For Sr2ZrSnO6 (I4/m), the question is which strain along [001] under uniaxial stress gives a minimum direct gap of 4.073 eV within 0.008 eV. Each run is a PBEsol calculation in VASP. Calculations are available only at -1.6, -0.8, 0, +0.8 and +1.6 %.

A first calculation at 0 % yields 4.090 eV.

The value is above the target. With one point the direction is unknown, so the next run is at −1.6 %, giving 4.182 eV.

The last step went the wrong way, so +0.8 %, on the other side, is next. It gives 4.050 eV.

No available setting meets the target. The neighbouring settings 0 % and +0.8 % bracket 4.073 eV, yet both results fall outside the tolerance. Setting 0 % comes closest with 4.090 eV, and linear interpolation places the target near +0.34 %.

Below is a list of all runs, in the order in which they were made.

| strain (%) | minimum direct gap (eV) |
|---|---|
| 0 | 4.090 |
| −1.6 | 4.182 |
| 0.8 | 4.050 |